At which pressure does the change in volume per atom of Mo (bcc) come to -2.293 %, within 0.100 %? We answer this with calculations using PET-OMat-S in UPET 0.3.1. The settings available for the runs were 2, 4, 6 and 8 GPa, and no others.

We start at 4 GPa, which gives -1.556 %.

The value is above the target. With only one run we cannot tell which direction helps, so we try 6 GPa as well, which gives -2.283 %.

The result is within the tolerance, so the search is complete after two runs in total.